## Searching films with (100) faces that contain oxygen for a given electron affinity

We have 10 films with (100) faces that contain oxygen, and we want the one whose electron affinity comes to 3.47 eV, give or take 0.06 eV. Each candidate gets its own PBEsol calculation in VASP. The crystal structures were relaxed beforehand with PBE, and these calculations start from those structures. From earlier calculations, we already know the band gap of each candidate:

```
candidate       crystal structure    film  band gap (eV)
TiO2(100)                I4_1/amd   3.8 Å            2.6
ZrHfO4(100)                 I-4m2   8.0 Å            3.9
LiSiNO(100)                Pca2_1  13.1 Å            3.6
Sr2HfTiO6(100)               I4/m  11.3 Å            2.9
LaVO4(100)               I4_1/amd   3.8 Å            3.4
Al2O3(100)                   C2/m  17.4 Å            4.1
YClO(100)                  P4/nmm   9.8 Å            4.2
Ta2O5(100)                   Cmmm   5.8 Å            2.2
LaAl2BiO6(100)              I-42m  10.7 Å            2.5
CdSn2O3(100)                 C2/m  13.7 Å            1.2
```

For films with (100) faces that contain oxygen, earlier results suggest that a larger band gap mostly goes with a smaller electron affinity. That tells us which candidate to try.

We start with Al2O3(100), and its electron affinity comes out as 2.77 eV.

As the result falls short of the target, LiSiNO(100), with a smaller band gap of 3.6 eV, is calculated next and gives 2.45 eV.

With LiSiNO(100) we actually got further from the target, which the rule of thumb didn't predict. Clearly the band gap doesn't decide everything. With the value below the target, TiO2(100) is tried next for its smaller band gap of 2.6 eV. The result is 4.87 eV.

A straight line through the last two results puts the target at a band gap of about 3.2 eV. Of the crystals left, LaVO4(100) comes closest with 3.4 eV, and it gives 3.45 eV.

This result is close enough to 3.47 eV, which makes it the crystal we were after.